## The band gap of Cl (Cmce) as a function of pressure

At what pressure does Cl (Cmce) attain a band gap of 3.13 eV, to within 0.01 eV? Calculations with HLE16 in VASP 6.6.1 are used to answer this. Prior to these calculations, all structures were relaxed with HSE06+D3. Calculations are available only at the following settings: 0, 1.5, 3 and 6 GPa.

The first run, at 3 GPa, gives 2.95 eV.

The result lies below the target. To establish which way to proceed, the calculation is repeated at 6 GPa, with the result 2.84 eV.

The direction of the last step was wrong. On the other side, at 1.5 GPa, the calculation gives 3.00 eV.

The last step moved in the right direction but not far enough. The next run is therefore made further on, at 0 GPa, and gives 3.13 eV.

This value satisfies the tolerance, and the search therefore ends.